Runs with WC in GPAW are used to pin down the thickness of a film with (0001) faces at which the minimum direct gap of AlGaO3 (R-3) equals 3.53 eV, to within 0.01 eV. The geometries used here come from an earlier relaxation with PBE. Runs can only be done at 4.5, 8.9, 13.4 and 17.9 Å. Nothing in between is available.

A first calculation at 13.4 Å comes out at 3.50 eV. The result falls short of the target, but one run alone says nothing about the direction, so 4.5 Å is tried next and gives 2.73 eV. That step made things worse, and the next run goes the other way, to 17.9 Å. Result: 3.53 eV. This meets the target of 3.53 eV to within the tolerance, and the search ends.

Table of runs below, listed in the order they were carried out.

```json
[
  {"thickness (Å)": 13.4, "minimum direct gap (eV)": 3.50},
  {"thickness (Å)": 4.5, "minimum direct gap (eV)": 2.73},
  {"thickness (Å)": 17.9, "minimum direct gap (eV)": 3.53}
]
```